## Screening crystals of space group R3m for a chosen effective electron mass

I searched 10 crystals of space group R3m for one with an effective electron mass of 0.362 mₑ, allowing 0.020 mₑ either way. The effective electron mass of each candidate came from a separate PBE+D3(BJ) calculation in the unnamed code. Here is the minimum direct gap of each candidate, taken from earlier calculations:

```
candidate  minimum direct gap (eV)
Sc2TeSeS                      1.32
MoSeS                         1.67
CaMg2HgO4                     1.46
GaInSe3                       0.42
InSe                          0.30
CdPbTeSe                      1.02
TaSbC2                        1.50
ScBiTe2Se                     0.59
CuHClF                        1.14
MoSe2                         1.54
```

A helpful pattern from earlier work on crystals of space group R3m is that those with a larger minimum direct gap mostly have a larger effective electron mass. We can use that to decide which candidate to try.

For the first run I took MoSeS, and the result is 0.575 mₑ.

Too high, so the next choice is a crystal whose minimum direct gap is smaller. That is CuHClF, at 1.14 eV, and it comes out at 0.367 mₑ.

This is close enough to the target of 0.362 mₑ, so the search ends here, after two runs.